For Sc5Al3N8 (R-3m), I searched for the pressure that gives a volume per atom of 10.07 Å³, within 0.02 Å³. The runs used r2SCAN in VASP 6.6.1. The runs are limited to 0, 4, 8 and 12 GPa.

Starting at 0 GPa, I got 10.25 Å³.

The current value is too high. The relevant fact here is that pressure lowers the volume per atom. Following it, the next setting is 4 GPa. That run gives 10.08 Å³.

So the answer is 4 GPa, where the result is 10.08 Å³. The search took two runs.